The question addressed by these r2SCAN calculations in the unnamed code is at which biaxial strain in the (001) plane the minimum direct gap of ZnGeP2 (I-42d) equals 1.69 eV, within a tolerance of 0.01 eV. Only the settings -1.5, -1, -0.5 and 0 % were available for the runs.

We start at 0 %, where the calculation yields 1.63 eV.

The opening run sat at one end of the available settings, and the value it produced was too low. The remaining candidates all lie on one side, so -0.5 % comes next. Its result is 1.69 eV.

That value is close enough to the target of 1.69 eV, and no further runs are needed.